## Co7Cu (P4/mmm): finding the right biaxial strain in the (001) plane for a target mean nearest-neighbour distance

Goal for Co7Cu (P4/mmm): find the biaxial strain in the (001) plane at which its mean nearest-neighbour distance reaches 2.458 Å, within 0.002 Å. We calculate this with PBE in VASP. The available settings are limited to -1.5, -1, -0.5 and 0 %, and the answer must be sought among these.

Starting point −1 %, result 2.465 Å. With the value too high and knowing that stretching a crystal usually moves its atoms apart, we step over to −1.5 %. That run gives 2.454 Å. Between −1.5 % and −1 %, which sit next to each other among the available settings, the result passes through 2.458 Å, but neither run lands within the tolerance. We keep −1.5 % as the closest, at 2.454 Å. Drawing a straight line between the two gives about −1.32 % for the target.